Target: a lattice parameter a of 4.6916 Å within 0.0060 Å for GePb3 (P-4m2). Variable: pressure. Calculations: PBE, VASP. The admissible settings are 0, 1, 2 and 3 GPa, and no others.

Starting at 0 GPa: 4.7403 Å. It is known that pressure usually shortens the lattice parameters. With the value too high, the search moves to 1 GPa, which gives 4.6954 Å. That meets the target of 4.6916 Å within the tolerance, so no further run is needed.